The goal is the uniaxial strain along x at which MgH2 (CdI2 type) has a volume per atom of 10.14 Å³, to within 0.01 Å³. Runs use PBEsol in the unnamed code. Runs are only possible at the settings -5.27, -0.59, 0, +0.74 and +1.27 %.

At 0 %, the calculation gives 10.18 Å³.

So far the result is too high. It is known that stretching a crystal usually gives it more volume, so −5.27 % is the next setting to try. It gives 9.64 Å³.

The last two runs, joined by a straight line, point to about −0.39 %. The closest setting we can use is −0.59 %, giving 10.12 Å³.

The closest result is 10.12 Å³ for −0.59 %, which is still outside the tolerance. Its neighbour setting gives a result on the other side of 10.14 Å³, so the target lies between −0.59 % and 0 %. A straight line through both results crosses the target at about −0.39 %.

Below is the full list of runs described above, in chronological order.

```
strain (%)  volume per atom (Å³)
0                          10.18
−5.27                       9.64
−0.59                      10.12
```